The question is which of 9 crystals of space group Pa-3 has a formation energy of −0.2930 eV/atom, within 0.0100 eV/atom. The formation energy is calculated one candidate at a time with LDA in Quantum ESPRESSO 7.5. Earlier calculations give the mean nearest-neighbour distance for every candidate. The following table lists them.

```
candidate,mean nearest-neighbour distance (Å)
MnS2,2.24
CdTe2,2.82
MnSe2,2.38
AlSb,2.63
CdS2,2.27
WS2,2.39
PdSe2,2.49
NiAs2,2.35
PdS2,2.18
```

The choice of candidates follows a trend seen in earlier results for crystals of space group Pa-3. In these, a larger mean nearest-neighbour distance usually comes with a higher formation energy. We start with PdS2. The calculation gives −0.4169 eV/atom. The target is higher than this result. A candidate with a larger mean nearest-neighbour distance is therefore chosen. NiAs2, at 2.35 Å, gives −0.2899 eV/atom. The tolerance is met by this crystal. The search took two runs in total.